# Finding the share of Si replaced by Hf that gives Si3SnO8 (C2/m) a target density

We look for the share of Si replaced by Hf at which Si3SnO8 (C2/m) has a density of 7.680 g/cm³, within 0.200 g/cm³, using PBEsol calculations in SIESTA 5.4.2. Calculations are available only at the following settings: 0, 33.3, 66.7 and 100 %.

At 33.3 %, the result is 6.676 g/cm³. The result falls short of the target. A second run at 100 %, needed to find the direction, yields 8.697 g/cm³. The last two runs, joined by a straight line, point to about 66 %. The run at 66.7 %, the nearest setting, gives 7.812 g/cm³. That falls within the tolerance, which ends the search. It took three runs in total.